Which biaxial strain in the (0001) plane gives BiTeCl (P6_3mc) the mean nearest-neighbour distance we want?

At which biaxial strain in the (0001) plane does the mean nearest-neighbour distance of BiTeCl (P6_3mc) reach 2.9805 Å, within 0.0007 Å? I answer this with r2SCAN+D3(BJ) calculations in GPAW 26.7.0. Keep in mind that the calculations cover just -0.8, 0, +0.8 and +1.6 %. Values in between were not computed.

My first run, at 0 %, gives 2.9849 Å.
With the value too high, I look at what we know: stretching a crystal usually moves its atoms apart. This points me to -0.8 %, and that run gives 2.9803 Å.
Close enough: the search finishes here, after two runs in total.